For Si3Sn2C5 (R3m), the biaxial strain in the (10-10) plane is varied until the band gap comes within 0.02 eV of 0.40 eV. All runs use PBEsol in VASP. The settings that can be computed are 0, +1, +2 and +3 %.

At 0 %, the first result is 0.71 eV. The first run sat at the edge of the available settings. It came out too high. Settings on only one side are left to try. The run with +1 % gives 0.60 eV.

The last two points, joined by a straight line, meet the target at about +2.8 %. The closest setting on offer is +3 %. There the value is 0.40 eV. The search ends here, after three runs. The result is within the tolerance.